# Picking one crystal from crystals of space group C2/m that contain nitrogen by its effective electron mass

This search goes through 13 crystals of space group C2/m that contain nitrogen, one at a time, until one shows an effective electron mass of 0.305 mₑ within 0.010 mₑ. Method: LDA in CP2K 2026.2.

Earlier calculations give the minimum direct gap of every candidate:

```
candidate   minimum direct gap (eV)
Y2Sc3InN6                     1.224
Sc2Al2InN5                    1.522
AlPN2                         1.659
Sc6GaInN8                     0.494
Y2ScGaN4                      1.210
Bi4NClO4                      0.450
Sc6AlInN8                     0.431
Y2ScInN4                      1.337
SnH4N2F2                      3.479
Bi4BrNO4                      0.358
YAlN2                         1.441
AlB2N3                        3.157
GaAlN2                        2.254
```

Earlier results for crystals of space group C2/m that contain nitrogen show that those with a larger minimum direct gap mostly have a larger effective electron mass. This guides the choice.

Starting with Y2ScGaN4: 0.262 mₑ. To raise the result, the next crystal has a larger minimum direct gap: Sc2Al2InN5, at 1.522 eV. Its calculation gives 0.526 mₑ. Linear estimate from the last two results: a minimum direct gap of about 1.261 eV. Next is Y2Sc3InN6 (1.224 eV), the closest left, with 0.304 mₑ. That matches the target of 0.305 mₑ within the tolerance. Search done after three runs.